Among 8 oxygen interstitials in crystals that contain copper, I look for one with a defect formation energy of -2.0 eV, within 0.2 eV, calculating one candidate at a time with r2SCAN in VASP. The maximum shift of a host atom of each candidate is known from earlier calculations and appears in the table below.

<table>
<tr><th>candidate</th><th>crystal structure</th><th>defect</th><th>max. shift of a host atom (Å)</th></tr>
<tr><td>CsCu4S3</td><td>P4/mmm</td><td>O interstitial, cell of 33 atoms</td><td>0.245</td></tr>
<tr><td>Al4Cu</td><td>I4/mmm</td><td>O interstitial, cell of 26 atoms</td><td>0.146</td></tr>
<tr><td>Al4CuIr</td><td>I422</td><td>O interstitial, cell of 25 atoms</td><td>0.146</td></tr>
<tr><td>MgCu2</td><td>cubic Laves</td><td>O interstitial, cell of 25 atoms</td><td>0.205</td></tr>
<tr><td>Hf2Cu</td><td>I4/mmm</td><td>O interstitial, cell of 28 atoms</td><td>0.107</td></tr>
<tr><td>GaCuS2</td><td>R-3m</td><td>O interstitial, cell of 29 atoms</td><td>0.776</td></tr>
<tr><td>Cu3Pt</td><td>Cu3Au type</td><td>O interstitial, cell of 33 atoms</td><td>0.177</td></tr>
<tr><td>CuPt2W</td><td>P4/mmm</td><td>O interstitial, cell of 33 atoms</td><td>0.231</td></tr>
</table>

For oxygen interstitials in crystals that contain copper, earlier results show the maximum shift of a host atom and the defect formation energy mostly rising together. I use this to pick the next candidate. My first calculation is for the O interstitial in GaCuS2 and gives -1.0 eV. The value is too high. Next is the O interstitial in CsCu4S3, with a smaller maximum shift of a host atom of 0.245 Å, and it gives -0.9 eV. The result for the O interstitial in CsCu4S3 moves away from the target, against the rule of thumb, so the maximum shift of a host atom is not all that counts. Since the result lies above the target, I pick the O interstitial in Al4CuIr, whose maximum shift of a host atom is smaller at 0.146 Å. It gives -4.4 eV. A straight line through the last two results puts the target at a maximum shift of a host atom of about 0.214 Å. Of the crystals left, the O interstitial in MgCu2 comes nearest (0.205 Å), and it gives -2.1 eV. That is within the tolerance, so this is the crystal the search was for.